The question here is the pressure at which AlGa2P3 (I-4m2) attains a density of 3.746 g/cm³, within 0.020 g/cm³, and it is answered by calculations with PET-OMat-S in UPET 0.3.1. Runs could be performed at 0, 2, 4 and 8 GPa and at no other settings.

Starting at 0 GPa, the value obtained is 3.439 g/cm³. Here the value was too low, and pressure raises the density. The next setting chosen on that basis was 2 GPa, giving 3.524 g/cm³.

A straight line through the last two runs reaches the target at about 7.2 GPa. The nearest available setting is 8 GPa, which gives 3.748 g/cm³. Since this is within the tolerance of the target value, the search was complete after three runs.